# Screening crystals that contain aluminium for a target effective electron mass

This search covers 11 crystals that contain aluminium. The aim is an effective electron mass of 0.502 mₑ, with a tolerance of 0.020 mₑ, and the effective electron mass is computed with AM05 in SIESTA 5.4.2 for one candidate at a time.

Below are the values of minimum direct gap for all candidates, as obtained in earlier calculations.

```
candidate   structure  minimum direct gap (eV)
Al4InN5          R-3m                     3.22
Al2GaInN4       P-4m2                     1.84
AlCoO3            R-3                     1.02
AlGa3In4N8         Pm                     0.52
AlN          wurtzite                     4.24
Al2In3N5        I-4m2                     0.59
YAlN2            R-3m                     2.01
AlIn2Cu3O6       C2/m                     1.16
Al3As2P          P3m1                     2.18
AlCd2CuTe4      I-42m                     0.91
Al2In3BN6          Cm                     1.10
```

Earlier results for crystals that contain aluminium show that those with a larger minimum direct gap mostly have a larger effective electron mass. We use this to guide the choice of candidates.

We started with AlGa3In4N8, which gives 0.083 mₑ. This falls short of the target. A candidate with a larger minimum direct gap is needed, and Al2GaInN4, with a minimum direct gap of 1.84 eV, gives 0.209 mₑ. The target lies higher, so we went to a crystal with a larger minimum direct gap: Al3As2P, at 2.18 eV, which gives 0.323 mₑ. The result is below the target, which points to a crystal with a larger minimum direct gap. Next is Al4InN5 (3.22 eV), giving 0.492 mₑ. That matches the target of 0.502 mₑ within the tolerance, and the search ends after four runs.